We look for the strain along [001] under uniaxial stress that brings the density of KSi2BO6 (P2_12_12_1) to 2.773 g/cm³ (tolerance 0.005 g/cm³), using PET-OMat-S+D3(BJ) in UPET. Runs are possible only at -3, -1.5, 0, +1.5 and +3 %.

The first try uses +3 % and yields 2.667 g/cm³. The current result is too low. It is known that stretching a crystal usually lowers its density. This points to +1.5 %, which gives 2.693 g/cm³. A straight line through the last two runs reaches the target near -3.1 %. The nearest available setting is -3 %, which gives 2.771 g/cm³. That is within the tolerance. The search ends after three runs.

All runs described above appear here in the order of their execution.

```
strain (%),density (g/cm³)
3,2.667
1.5,2.693
-3,2.771
```